A crystal with an effective electron mass of 0.423 mₑ, within 0.004 mₑ, was searched for among 8 crystals of space group Amm2 that contain nitrogen. To this end, the effective electron mass was computed with the unnamed plane-wave code, using rVV10, for one candidate at a time. The minimum direct gap of each candidate, as known from earlier calculations, is listed in the following table.

| candidate | minimum direct gap (eV) |
|---|---|
| B2PN | 1.37 |
| GaB2PN2 | 1.13 |
| ScGaBN3 | 1.33 |
| InB2PN2 | 0.54 |
| AlBN2 | 2.58 |
| AlB2PN2 | 1.05 |
| GaInBN3 | 0.39 |
| AlGaBN3 | 2.03 |

Candidates were selected with the help of earlier results for crystals of space group Amm2 that contain nitrogen, which show that a larger minimum direct gap mostly coincides with a larger effective electron mass.

1. A value of 0.391 mₑ was obtained for the first candidate, InB2PN2.
2. Since the value fell short of the target, GaB2PN2, with a larger minimum direct gap of 1.13 eV, was calculated next, yielding 0.408 mₑ.
3. As the value was too low, ScGaBN3 was taken next because of its larger minimum direct gap of 1.33 eV. A value of 0.422 mₑ was obtained.

This crystal matches the target of 0.423 mₑ within the tolerance and was accordingly taken as the result of the search.